Screening crystals with the rock-salt structure for a target mean nearest-neighbour distance

This search looks for a crystal with a mean nearest-neighbour distance of 2.34 Å, within 0.04 Å, among 10 crystals with the rock-salt structure. Each candidate in turn gets a PET-OMat-S calculation in UPET.

The table below lists the known mean atomic mass for every candidate.

| candidate | mean atomic mass (u) |
|---|---|
| SiSn | 73 |
| PtH | 98 |
| TbS | 95 |
| SnC | 65 |
| LaAs | 107 |
| HoSb | 143 |
| VC | 31 |
| VN | 32 |
| CdS | 72 |
| CsBr | 106 |

The choice follows a trend in earlier results for crystals with the rock-salt structure: where the mean atomic mass is higher, the mean nearest-neighbour distance is mostly larger as well.

1. For the first candidate, HoSb, the calculation yields a mean nearest-neighbour distance of 3.09 Å.
2. This is too high, so the next candidate has a lower mean atomic mass: TbS, at 95 u. It gives 2.77 Å.
3. To bring the result down toward the target, we choose a lower mean atomic mass: SnC with 65 u, giving 2.39 Å.
4. Since the value is too high, the next choice is VN, with a lower mean atomic mass of 32 u. The calculation returns 2.06 Å.

This concludes the search with no crystal found. The data collected so far, together with the rule that steers the search, require mean atomic mass between 32 u and 65 u for a crystal at 2.34 Å. None of the remaining candidates meets this condition. The closest case is that of SnC, at 2.39 Å, and the search stops after four runs.